Using PET-MAD-S 1.6 in UPET, the maximum zone-centre phonon frequency without LO shift of 12 crystals of space group R-3m is calculated one candidate at a time until one lies within 20 cm⁻¹ of 541 cm⁻¹.

The table below lists the bulk modulus of each candidate from earlier calculations.

```
candidate,bulk modulus (GPa)
K4ZnAs2,17.49
Sc6InN7,198.47
MgZnSe2,71.37
HfV3N4,256.05
Ti2GaC,139.02
ZnPbS2,74.77
MgPb3S4,60.19
Ag2BrF,52.26
MoGeO2,129.07
Ta8C5,241.36
LiSbTe2,30.23
Ag4AsCl,42.27
```

Among crystals of space group R-3m, a higher bulk modulus has mostly gone with a higher maximum zone-centre phonon frequency without LO shift in earlier results, and the search uses this as a guide. The search begins with MgZnSe2. Its maximum zone-centre phonon frequency without LO shift is 276 cm⁻¹. The value is too low, so we turn to Sc6InN7, whose bulk modulus is higher at 198.47 GPa. Its result is 675 cm⁻¹. From a straight line through the two latest results, the target corresponds to a bulk modulus of roughly 155.78 GPa. Among the remaining crystals, Ti2GaC (139.02 GPa) is closest. Its result is 627 cm⁻¹. Being above the target, this calls for a lower bulk modulus. MoGeO2, at 129.07 GPa, gives 549 cm⁻¹. The crystal matches the target value 541 cm⁻¹ within the tolerance, which ends the search.